**Search over the pressure for a target mean nearest-neighbour distance of Ni3Si (Cu3Au type)**

At which pressure does the mean nearest-neighbour distance of Ni3Si (Cu3Au type) come to 2.4404 Å, within 0.0010 Å? This is determined with AM05 in VASP 6.6.1. No settings other than 0, 1.5, 3 and 6 GPa were considered in the runs.

The first calculation, at 0 GPa, results in 2.4431 Å. So far the value is too high. 3 GPa is tried next, since pressure usually brings the atoms closer together. It gives 2.4333 Å. From the last two runs, a straight line suggests about 0.8 GPa. The closest setting available is 1.5 GPa, which yields 2.4381 Å. The results for the neighbouring settings 0 GPa and 1.5 GPa bracket the target of 2.4404 Å, and no setting in between is available. Neither is within the tolerance. 1.5 GPa is closest, with 2.4381 Å. By linear interpolation the target corresponds to about 0.8 GPa.